Our goal is a crystal with a density of 5.653 g/cm³, within 0.100 g/cm³, among 12 crystals that contain selenium. With PBEsol in VASP, we calculate one candidate at a time until we find one.

The following table shows the known mean atomic mass of all candidates.

```
candidate           mean atomic mass (u)
FeNiSe2 (P-3m1)                     68.1
Cd5HgSe6 (P3m1)                    103.0
MgZnTeSe (P3m1)                     74.1
AlCdAsSe (R3m)                      73.3
Li2Cr3SeO8 (R-3m)                   26.9
Sn5Se3S2 (C2/m)                     89.5
Cd3PbSe4 (R3m)                     107.5
SnSe (NiAs type)                    98.8
GeBi2Te2Se2 (Imm2)                 129.1
Sc2AgAsSe2 (I-4m2)                  71.8
Sn2SeS (Pmn2_1)                     87.1
Be3CdSeS3 (P3m1)                    39.3
```

Earlier results for crystals that contain selenium show that those with a higher mean atomic mass mostly have a higher density, and we use this to guide the choice of candidates.

1. We begin the search with SnSe, obtaining a density of 6.157 g/cm³.
2. Too high. A crystal with a lower mean atomic mass should bring us closer, so we try Sn2SeS with 87.1 u, which gives 5.830 g/cm³.
3. A straight line through the last two results puts the target at a mean atomic mass of about 80.8 u. Nearest remaining: MgZnTeSe (74.1 u), which gives 4.510 g/cm³.

We were looking for a crystal that meets the target of 5.653 g/cm³, and three runs have not produced one. Following the rule that guided the search and taking the results so far into account, such a crystal would need a mean atomic mass somewhere between 74.1 u and 87.1 u. None of the candidates still untried lies in that range, so the search closes here, with the 5.830 g/cm³ of Sn2SeS as the closest result.